We wish to determine the biaxial strain in the (110) plane for which GeO2 (rutile) has a band gap of 0.839 eV, allowing a tolerance of 0.040 eV. Each trial is a calculation with PBEsol, carried out in GPAW 26.7.0. The structures on which these results rest had been relaxed with PBE beforehand. The admissible settings for a run are 0, +0.75, +1.5 and +2.25 %. No other values can be treated.

The calculation at 0 %, our starting point, gives 1.125 eV. The first run was made at the extreme setting, and the value obtained is too high. Only settings on one side remain, so +1.5 % is taken next. It gives 0.763 eV. Since the target is bracketed by the runs at 0 % and +1.5 %, the next run is at +0.75 %, between the two. It gives 0.943 eV. No available setting meets the target of 0.839 eV. It lies between the results for the neighbouring settings +0.75 % and +1.5 %, but both fall outside the tolerance. The nearest result is that for +1.5 %, namely 0.763 eV, and linear interpolation places the target at about +1.18 %.